Target basal-plane phonon-limited hole mobility at 300 K across crystals that contain phosphorus

Among 10 crystals that contain phosphorus, one with a basal-plane phonon-limited hole mobility at 300 K of 265.6 cm²/(V s), within 6.0 cm²/(V s), is sought. Each candidate gets a separate PBEsol calculation in Quantum ESPRESSO. For the mobility, the bands were fitted to HSE06 in VASP, and the electron–phonon couplings come from a GGA in Quantum ESPRESSO.

Earlier calculations give the effective hole mass of each candidate:

```
candidate	structure	hole mass (mₑ)
AgPN2	I-42d	1.30
InBSbP	R3m	0.15
Al3AsP2	P3m1	0.30
BPSe4	I-4	0.37
GaInP2	P-4m2	0.16
GaP	wurtzite	0.26
Al2AsP	P-4m2	0.28
GaB2PN2	I-4m2	0.33
GaInP2	R3m	0.16
Al2AsP	P3m1	0.33
```

For crystals that contain phosphorus, earlier results show effective hole mass and basal-plane phonon-limited hole mobility at 300 K mostly moving in opposite directions. A larger effective hole mass therefore points to a lower basal-plane phonon-limited hole mobility at 300 K.

1. The search starts with AgPN2, which gives 36.8 cm²/(V s).
2. Below the target. Next is BPSe4, whose effective hole mass is smaller at 0.37 mₑ, giving 241.7 cm²/(V s).
3. A straight line through the last two results puts the target at an effective hole mass of about 0.26 mₑ. Of the remaining candidates, GaP comes nearest, at 0.26 mₑ, and gives 267.8 cm²/(V s).

The search ends here. This crystal meets the target of 265.6 cm²/(V s).